The task is to find, among 12 crystals of four elements, a crystal with a bulk modulus of 52.40 GPa within 1.00 GPa. We calculate one candidate after another with Stillinger-Weber, using LAMMPS 22 Jul 2025.

Earlier calculations give the volume per atom of each candidate, as listed below.

| candidate | structure | volume per atom (Å³) |
|---|---|---|
| ZnCd3Te2Se2 | Pm | 29.353 |
| Zn7Hg2Te6S3 | Cm | 26.498 |
| Zn5TeSe3S | Imm2 | 23.448 |
| Zn2CdHgSe4 | P3m1 | 25.180 |
| Cd5HgSe3S3 | Cm | 26.289 |
| ZnCdHgSe3 | C222_1 | 26.079 |
| ZnCdHg2S4 | Amm2 | 23.658 |
| ZnCd2HgS4 | Amm2 | 23.605 |
| Zn3CdTeSe3 | Pmm2 | 25.381 |
| ZnHgSeS | Pmm2 | 23.928 |
| Zn3TeSeS | Cm | 23.756 |
| Cd3Hg2Te3Se2 | R3m | 31.372 |

The choice follows a trend from earlier results. In crystals of four elements, the bulk modulus is mostly lower when the volume per atom is larger.

We begin the search with Zn3TeSeS. Its bulk modulus comes out as 81.81 GPa.

With the result above the target, we turn to a larger volume per atom. The candidate ZnCd3Te2Se2 has a volume per atom of 29.353 Å³ and gives 52.37 GPa.

That is close enough to 52.40 GPa, and the search ends with this crystal.